The task was to find which of 8 crystals of space group P6_3/mmc had a net spin moment per atom of 1.2 μB, within 0.1 μB. The net spin moment per atom was calculated with PBE+U in VASP 6.6.1 for one candidate at a time.

Before the search began, we collected the volume per atom of each candidate from earlier calculations, as shown in the table.

```
candidate    volume per atom (Å³)
EuNiPt2Ge2                  18.72
Sr3Co2MoO9                  11.96
Sr3NiIr2O9                  13.02
EuIn2Tl2Pt4                 22.14
Ba3NiRu2O9                  13.83
GdCu8Au2Ru                  14.74
Gd2Ga3Ir                    19.38
Cs3V2F9                     19.96
```

For crystals of space group P6_3/mmc, earlier results had shown that the volume per atom and the net spin moment per atom mostly rose together, with a larger volume per atom giving a larger net spin moment per atom. We relied on this when choosing.

The calculation for the first candidate, Sr3NiIr2O9, gave 0.0 μB. Because the last result was too low, EuNiPt2Ge2, with a larger volume per atom of 18.72 Å³, was calculated next and gave 1.2 μB. This crystal met the requirement, and no further candidates were checked.